The task is to find a crystal with a transverse speed of sound of 3.311 km/s, within 0.100 km/s. There are 13 crystals of space group R3m to choose from. We calculate them one by one with PET-MAD-S 1.6 in UPET. For each candidate, earlier calculations provide the mean nearest-neighbour distance. The following table collects them.

```
candidate	mean nearest-neighbour distance (Å)
Cd2Hg6Te6SeS	2.7208
GaIn3SbP3	2.4991
CsRbSI3Br3	2.8984
AgAuSn	2.8499
ZrNb3WC5	2.2307
Zn5Te3Se2	2.5393
Ga7Sb5As2	2.5673
Cd6Hg2Te6SeS	2.7166
Al3In2As3P2	2.4636
VWPC	2.1900
Mg2AuN	2.2982
Si2GeSn2	2.5380
Si6SnC	2.1603
```

We choose the next candidate with a rule from earlier results. For crystals of space group R3m, the transverse speed of sound is mostly lower when the mean nearest-neighbour distance is larger.

1. The search begins with AgAuSn, which gives 1.159 km/s.
2. This is too low. So we pick a crystal with a smaller mean nearest-neighbour distance: Mg2AuN, with 2.2982 Å. It gives 2.460 km/s.
3. The result is too low. A crystal with a smaller mean nearest-neighbour distance should help. We choose VWPC, at 2.1900 Å, and get 3.308 km/s.

It is within the tolerance, so the search ends with this crystal.